**Locating a wanted mean nearest-neighbour distance among crystals of three elements**

The task is to find, among 16 crystals of three elements, a crystal whose mean nearest-neighbour distance lies within 0.040 Å of 2.083 Å. Candidates are calculated one after the other with PET-OMat-S+D3(BJ) in UPET 0.3.1. The following table lists the candidates and their mean atomic masses, which are already known.

| candidate | structure | mean atomic mass (u) |
|---|---|---|
| Ge5SnN8 | Pm | 42.4 |
| YClO | P4/nmm | 46.8 |
| Bi5SbTe9 | Cm | 154.3 |
| Cs2BrCl | R-3m | 95.3 |
| Cu3SbS3 | R3c | 58.4 |
| Mg3ZnTe4 | P-43m | 81.1 |
| ZrHf3O8 | Amm2 | 62.9 |
| Ga4BiSb3 | Cc | 106.6 |
| BiSCl | Pnma | 92.2 |
| Sb4Te3Se3 | P2/m | 110.7 |
| Na5LiSb2 | P4/mmm | 45.7 |
| CsScCl4 | P4_2/nmc | 53.3 |
| CuScO2 | P-6m2 | 35.1 |
| CuInS2 | I-42d | 60.6 |
| Hg2BrN | R3m | 123.8 |
| Ga2TeSe | P6_3mc | 86.5 |

Since earlier results for crystals of three elements show a higher mean atomic mass mostly going with a larger mean nearest-neighbour distance, the mean atomic mass is used to guide the choice.

CsScCl4 is calculated first. Its mean nearest-neighbour distance is 2.542 Å.

This is above the target, and CuScO2 is chosen next for its lower mean atomic mass of 35.1 u. It yields 2.090 Å.

The search ends here, as this crystal is the one that was looked for.